## Tuning the density of Ga3InSe4 (Cm) by strain along [100] under uniaxial stress

At which strain along [100] under uniaxial stress the density of Ga3InSe4 (Cm) reaches 5.080 g/cm³, within 0.004 g/cm³, is determined below by a series of PBE+D3(BJ) calculations in GPAW 26.7.0. The available runs are restricted to the settings 0, +0.75, +1.5 and +2.25 %.

At 0 %, the first run yields 5.165 g/cm³. As the current value is too high and stretching a crystal usually lowers its density, the search moves to +0.75 %. The result there is 5.136 g/cm³. The last two results, joined by a straight line, reach the target at roughly +2.20 %. At +2.25 %, the nearest available setting, the result is 5.077 g/cm³. The result agrees with the target of 5.080 g/cm³ within the tolerance, so no further run is needed.